This problem asks for the biaxial strain in the (010) plane that brings the minimum direct gap of Sn4AsClF4 (Cm) to 0.663 eV, within 0.007 eV. Each run is an LDA calculation in Quantum ESPRESSO. The crystal structures had been relaxed with rev-vdW-DF2 before these calculations. Runs are possible at 0, +1, +2 and +3 %, and at no intermediate or other setting.

Starting at 0 %, the calculation gives 0.520 eV. The first run, at the extreme setting, gave a value that was too low, which leaves only one direction open. The run at +2 % comes next and yields 0.618 eV.

The straight line through the two most recent results meets the target at roughly +2.9 %. At +3 %, the nearest setting available, the result is 0.663 eV. This lies within the tolerance of the target value, and no further runs are needed.

The runs described above are listed in the table below, in the order in which they were carried out.

```
strain (%)  minimum direct gap (eV)
0                             0.520
2                             0.618
3                             0.663
```